This entry records a search for the biaxial strain in the (0001) plane at which W3Mo5N8 (P3m1) attains a volume per atom of 10.58 Å³ to within 0.02 Å³, using PET-OMat-S in UPET. Calculations for this entry are available only at 0, +1, +2 and +3 %.

A first calculation at +1 % returns 10.31 Å³. So far the result is too low. It is known that stretching a crystal usually gives it more volume, so +2 % is the natural next step, and it gives 10.45 Å³.

By a linear estimate from the last two runs, the target should lie near +2.9 %. Using the closest available setting, +3 %, gives 10.58 Å³. This meets the target of 10.58 Å³ within the tolerance, and the search is complete.